### Identification of a crystal with a specified band gap among crystals that contain arsenic

This section describes a search among 8 crystals that contain arsenic for a band gap of 2.23 eV, with a tolerance of 0.04 eV. Calculations are performed with PBE+D3 in SIESTA, one candidate at a time. The geometries are those obtained from an earlier relaxation with r2SCAN.

Known values of the mean atomic mass for the candidates are collected in the table below.

| candidate | structure | mean atomic mass (u) |
|---|---|---|
| AlGaIn2AsP3 | P1 | 61.8 |
| Al3GaAsP3 | Cm | 39.8 |
| Zn2As2O7 | C2/m | 35.7 |
| In8AsP7 | Cm | 75.6 |
| GaAs | Pa-3 | 72.3 |
| GaIn3AsP3 | Cm | 72.8 |
| Al3Ga2In3As2P6 | P1 | 56.3 |
| Al5Ga2InAs2P6 | P1 | 45.3 |

The choice of candidates is guided by earlier results for crystals that contain arsenic, in which a higher mean atomic mass mostly goes with a smaller band gap.

1. For Al3Ga2In3As2P6, the first candidate, the calculated band gap is 1.19 eV.
2. A lower mean atomic mass is sought in the next candidate because the last result lies below the target. This leads to Zn2As2O7, with 35.7 u, which gives 2.20 eV.

This is within the tolerance around the target of 2.23 eV, so this crystal is the one sought. The search is ended after two runs.